Calculations with PBE in FLEUR determine at which strain along [010] under uniaxial stress the minimum direct gap of BC2N (Pmm2) reaches 1.331 eV within 0.030 eV. Runs exist for 0, +1.5, +3 and +4.5 % and for no other setting.

The calculation at 0 % comes first and gives 1.880 eV. The first run, at the limit of the available settings, gave too high a value. Only the settings on one side are left, and +3 % is tried next: 1.531 eV. A straight line through the last two runs reaches the target at about +4.7 %. The nearest available setting, +4.5 %, gives 1.345 eV. This is within tolerance of the target, and the search ends.